One at a time, 12 crystals that contain lithium are calculated with MACE-MPA-0+D3(BJ) in MACE 0.3.16 until one gives an elastic constant C11 of 270 GPa within 9 GPa. For each candidate, the formation energy from earlier calculations is shown below.

| candidate | structure | formation energy (eV/atom) |
|---|---|---|
| RbLiTa2O6 | Fm-3m | −2.7616 |
| LiTaNbAgO6 | R3 | −2.4084 |
| BaLi2Ta2O7 | I4/mmm | −2.9835 |
| KLiO2 | P6_3/mmc | −1.1380 |
| LiInS2 | R-3m | −1.0373 |
| LiInSe2 | P-4m2 | −0.8835 |
| LiBiO3 | R-3c | −1.4319 |
| SrLi4N2 | I4_1/amd | −0.5821 |
| LiAlCd2Te4 | I-42m | −0.5076 |
| Li2ReCl6 | R-3 | −1.3656 |
| Li2NbSbO6 | R-3 | −2.2902 |
| Li3SbO4 | P-43m | −1.5786 |

Among crystals that contain lithium, a higher formation energy has mostly gone with a lower elastic constant C11 in earlier results. The choice of candidates follows this trend. We begin with Li3SbO4, obtaining 52 GPa. Next is BaLi2Ta2O7, whose formation energy of −2.9835 eV/atom is lower. Its result is 271 GPa. With this, the crystal sought is found after two runs.